Goal: find among 11 crystals of space group Cm a crystal whose band gap is 1.02 eV, within 0.09 eV. Each candidate was calculated separately with PBE in VASP. All calculations started from structures that had been relaxed with PBEsol.

The mean atomic mass was already known for every candidate and is listed below.

| candidate | mean atomic mass (u) |
|---|---|
| ZrHfGe2O8 | 45.2 |
| ZnCd3HgTe5 | 124.1 |
| Ge5C3 | 49.9 |
| Al4InSb5 | 83.2 |
| TaVAl2O8 | 34.5 |
| GaInO3 | 46.5 |
| TaW2SiGe5 | 104.4 |
| TiMoH | 48.3 |
| NiCu2Ir | 94.5 |
| AlGa2InSb3As | 90.2 |
| Al5InAs6 | 58.3 |

The choice followed earlier results for crystals of space group Cm, in which a higher mean atomic mass was mostly accompanied by a smaller band gap.

1. The search began with AlGa2InSb3As. Its band gap was 0.00 eV.
2. The result fell short of the target, so we went to Al5InAs6, whose mean atomic mass of 58.3 u is lower. It gave 1.44 eV.
3. Too high. The next candidate, Al4InSb5, had a higher mean atomic mass of 83.2 u and came out at 1.07 eV.

The result was within the tolerance, and the search ended with this crystal.